**Finding the share of Si replaced by Hf that gives Si2GeN4 (Pm) a chosen density**

The question is which share of Si replaced by Hf brings the density of Si2GeN4 (Pm) to 6.948 g/cm³, within 0.200 g/cm³. Calculations with PBEsol in GPAW 26.7.0 answer it. The available settings are 0, 25, 50, 75 and 100 %. No others can be run.

First setting: 100 %. Result: 7.661 g/cm³.

The first setting lay at the edge of the range. The resulting value was too high. The search could only continue in one direction. It continued with 50 %. The value there is 6.094 g/cm³.

Fitting a straight line to the last two points puts the target at about 77 %. The run at 75 %, the nearest option, gives 6.880 g/cm³.

The value falls inside the tolerance. The search took three runs in all.

For reference, each run from the steps above is listed here in sequence.

| share replaced (%) | density (g/cm³) |
|---|---|
| 100 | 7.661 |
| 50 | 6.094 |
| 75 | 6.880 |